Using optB88-vdW in SIESTA, I searched 10 crystals that contain sulfur for an effective hole mass of 0.505 mₑ, within 0.010 mₑ, one calculation at a time.

For each candidate, the minimum direct gap is known from earlier calculations. Here are the values.

```
candidate          minimum direct gap (eV)
Zn5SeS4 (I-4m2)                        1.8
Cd7Se3S4 (R3m)                         0.6
HgPbS2 (P3m1)                          1.1
WS2 (R3m)                              1.8
Sc2Ge2S5 (P-3m1)                       1.2
Mg2Zn2SeS3 (Amm2)                      2.2
Zn2Cd3HgS6 (P3m1)                      0.7
ZnBeS2 (P3m1)                          3.3
Li2HgSnSe3S (Cm)                       0.8
Li3PS4 (I-42m)                         2.6
```

Earlier results offer a useful hint for crystals that contain sulfur. Those with a larger minimum direct gap mostly also have a larger effective hole mass, so I chose with that in mind. First up is Li2HgSnSe3S, with an effective hole mass of 0.379 mₑ. Since the value is too low, I chose Sc2Ge2S5, with a minimum direct gap of 1.2 eV, which is larger. The result is 0.479 mₑ. The value is too low, so the next candidate has a larger minimum direct gap: Zn5SeS4, at 1.8 eV, giving 0.372 mₑ. With Zn5SeS4, the value went the wrong way despite the rule of thumb. Clearly the minimum direct gap is not the whole story, and the search continues. Falling short of the target, I turned to a crystal with a larger minimum direct gap, Mg2Zn2SeS3 at 2.2 eV. It gives 0.507 mₑ. So this is the crystal the search was meant to find.